# Matching a required density within a set of crystals that contain antimony

Calculations with PET-OMat-S in UPET were run one candidate at a time to find which of 12 crystals that contain antimony gives a density of 4.5 g/cm³ within 0.1 g/cm³.

Known values of the mean atomic mass for the candidates are tabulated below.

```
candidate,mean atomic mass (u)
PtSb2 (Pa-3),146
Al4SbAs3 (Pmm2),57
ScSbTe2Se (Imm2),100
Rb3SbSe4 (I-42m),87
In6SbAs2P3 (Cm),88
Ga4SbAs2N (Pm),71
GaAlSb2 (P3m1),85
Ga2InAuSb4 (Pmm2),117
AlGa3Sb2P2 (Pmm2),68
Al3Ga3Sb4As2 (Pm),77
KSb2 (C2/m),94
Al4SbAsP2 (Amm2),46
```

Earlier results for crystals that contain antimony showed that those with a higher mean atomic mass mostly had a higher density. This trend was used to choose the next candidate. The first candidate was ScSbTe2Se, with a density of 5.7 g/cm³. The value was above the target. GaAlSb2 followed, with a lower mean atomic mass of 85 u, and yielded 4.7 g/cm³. With the result too high, the search moved to a lower mean atomic mass: Al3Ga3Sb4As2 (77 u), which gave 4.6 g/cm³. The requirement was met, and no further crystals were examined.